At which pressure does the density of ZrNb3Al2C2 (P3m1) reach 6.197 g/cm³, within 0.010 g/cm³? We answer this with r2SCAN calculations in GPAW 26.7.0. The accessible settings are restricted to 0, 1.5, 3 and 6 GPa.

We begin at 0 GPa and obtain 6.145 g/cm³.

Because pressure raises the density, a value that is too low points to 3 GPa. It gives 6.250 g/cm³.

The linear estimate is about 1.5 GPa. Its nearest available setting, 1.5 GPa, returns 6.198 g/cm³.

This is within tolerance, and the search ends.